Here is how I searched 13 crystals that contain selenium for a density of 2.1 g/cm³, to within 0.1 g/cm³. Each candidate was calculated separately with PBEsol in GPAW 26.7.0. Here are the candidates with their mean atomic mass, which I had beforehand:

| candidate | mean atomic mass (u) |
|---|---|
| TlCu2Se2 (I4/mmm) | 97.9 |
| Zn5TeSeS3 (Imm2) | 63.0 |
| Zn3Al3SbAs2Se3 (Cm) | 65.5 |
| Ga2Tl2Te3Se (Fmm2) | 126.2 |
| Sn2PbTe2Se (P3m1) | 129.8 |
| GeSn3Se4 (P4/mmm) | 93.1 |
| CdHgTeSe (Amm2) | 129.9 |
| Li6SeS2 (I4/mmm) | 20.5 |
| HfSnSe2S2 (Cm) | 86.5 |
| Ge2Sb2Te3SeS (Cm) | 98.1 |
| V3Se4 (C2/m) | 67.0 |
| Mg2CdTe2Se (P3m1) | 82.5 |
| Cu2ZnSnSe4 (I-42m) | 78.4 |

I chose with one rule in mind: for crystals that contain selenium, earlier results show the mean atomic mass and the density mostly rise together, so a higher mean atomic mass points to a higher density.

The first crystal I calculated was Zn5TeSeS3, which gave 4.9 g/cm³. Too high. Next I took Li6SeS2, whose mean atomic mass is lower (20.5 u), and got 2.1 g/cm³. That makes this the crystal I was after, matching 2.1 g/cm³ closely enough.